Question: at which thickness of a film with (100) faces does the minimum direct gap of SiGeN2O (P2_1) reach 4.647 eV, within 0.020 eV? Answered with HSEsol calculations in the unnamed plane-wave code. The calculations used structures previously relaxed with PBEsol. Runs are limited to 4.8, 9.6, 14.4 and 19.2 Å.

Run 1 at 9.6 Å yields 4.496 eV.

Too low. One run does not show which way to go, so a second run is made at 19.2 Å: 4.641 eV. Within tolerance at 19.2 Å (4.641 eV). Total: two runs.